Adjusting the biaxial strain in the (001) plane to set the density of SnO2 (rutile)

We sought the biaxial strain in the (001) plane at which SnO2 (rutile) had a density of 6.874 g/cm³, within 0.010 g/cm³, and answered the question with r2SCAN in VASP. Only the settings -1.6, -0.8, 0, +0.8 and +1.6 % were open to calculation.

The first run, at +1.6 %, gave 6.724 g/cm³.

So far the result had been too low. It is known that stretching a crystal usually lowers its density. The search therefore moved to 0 %, and this gave 6.869 g/cm³.

This lay within the tolerance of the target, and the search ended there after two runs.